A formation energy of −0.260 eV/atom, within 0.030 eV/atom, is sought among 12 crystals that contain cadmium, calculating the candidates one by one with PBEsol in VASP.

For each candidate the volume per atom is known from earlier calculations and appears in the following table.

| candidate | structure | volume per atom (Å³) |
|---|---|---|
| MgZn3Cd4Te8 | I-4m2 | 31.65 |
| CdO | P4_2/mnm | 17.03 |
| ZnCd4HgTe3Se3 | Cm | 30.21 |
| Ba2CdHgTe4 | Pmn2_1 | 36.58 |
| Cd5TeS4 | R-3m | 21.12 |
| TiCdAg2O4 | P-3m1 | 13.44 |
| Sr2CdHg4Sn | R-3m | 25.48 |
| MgCdNF | P3m1 | 15.29 |
| CdAg2SnTe2Se2 | Ama2 | 30.15 |
| EuZnCdP2 | P3m1 | 20.52 |
| HgCdTe2 | P6_3mc | 34.45 |
| CaCd2P2 | P-3m1 | 21.70 |

The choice is guided by earlier results for crystals that contain cadmium, in which the formation energy is mostly higher where the volume per atom is larger. Starting with TiCdAg2O4, the result is −1.215 eV/atom. This result is too low, so a crystal with a larger volume per atom is taken next: HgCdTe2, with a volume per atom of 34.45 Å³. It gives −0.255 eV/atom. The crystal sought is thus found, its value meeting the target of −0.260 eV/atom within the tolerance.